For ZrNbRu2Si2 (Pm), the density of states near the Fermi level is to be brought to 0.608 states/eV per atom, within 0.006 states/eV per atom, by choosing the biaxial strain in the (010) plane. Calculations with r2SCAN in VASP 6.6.1 at different settings settle the question. Here the available settings are -1, 0, +1 and +2 %, and results exist for no others.

At 0 %, the first run gives a value of 0.567 states/eV per atom. This is too low, and with a single run it is not clear which way to go, so a second run is made at +1 %. It gives 0.609 states/eV per atom. This is within the tolerance, so the search ends here after two runs. Interpolating between the runs, we estimate that a value of exactly 0.608 states/eV per atom would lie at about +0.98 %.